**Adjusting pressure to reach a target lattice parameter c in Y3Si6N11 (P4bm)**

Calculations at the MACE-MPA-0+D3(BJ) level in MACE are used here to find at which pressure the lattice parameter c of Y3Si6N11 (P4bm) equals 4.80 Å, within 0.01 Å. At present, the calculations can be carried out at 0, 3, 6, 9 and 12 GPa only.

At 0 GPa, the first result is 4.84 Å.

Our value at this stage is too high, and pressure usually shortens the lattice parameters. The next setting is therefore 3 GPa, with a result of 4.80 Å.

This lies within the tolerance, so the search ends here.